Adjusting thickness of a film with (10-11) faces to set the surface energy of GeO2 (P3_121)

The aim was a surface energy of 1.114 J/m² for GeO2 (P3_121), with a tolerance of 0.010 J/m², reached by varying the thickness of a film with (10-11) faces. All runs were done in the unnamed plane-wave code at the PBEsol level. Runs were available for 3.4, 6.9, 10.3 and 13.8 Å, and only for these.

Starting at 13.8 Å, the calculation returned 1.356 J/m².

With the first run at the end of the range and its value too high, only one direction was left to search. The run at 10.3 Å followed and returned 1.297 J/m².

Since the last step had not gone far enough, the search continued to 3.4 Å. The result was 1.115 J/m².

Since this met the target within the tolerance, the search was complete after three runs.